## Picking a crystal from crystals of space group P4mm by its formation energy

Among 11 crystals of space group P4mm, the search looks for one whose formation energy comes to -0.96 eV/atom, give or take 0.06 eV/atom, calculating candidates one by one with rev-vdW-DF2 in VASP.

For every candidate, the volume per atom is known from previous calculations, as the following table shows.

| candidate | volume per atom (Å³) |
|---|---|
| ZnSn2O3 | 17.53 |
| Cd3SnTe2Se2 | 26.62 |
| CrSbO3 | 11.67 |
| ZnPbS2 | 22.68 |
| Mn2BiCl | 23.11 |
| MgPb2O3 | 18.30 |
| ZnGeSn2O4 | 16.84 |
| Ni2PCl | 16.28 |
| CdGeO2 | 14.38 |
| YAuO2 | 14.07 |
| CdCu2SnO4 | 14.07 |

Past results for crystals of space group P4mm suggest that a larger volume per atom mostly comes with a higher formation energy. The search leans on that tendency when picking candidates.

For Ni2PCl, the first crystal tried, the result is -0.18 eV/atom.

Being too high, the result points towards a smaller volume per atom, so CrSbO3 is tried next. Its volume per atom is 11.67 Å³, and it yields -1.61 eV/atom.

The result falls short, which calls for a crystal with a larger volume per atom. The choice falls on CdGeO2, at 14.38 Å³, and the calculation gives -0.97 eV/atom.

The result sits close enough to the target to settle the matter, and the search ends with this crystal after three runs.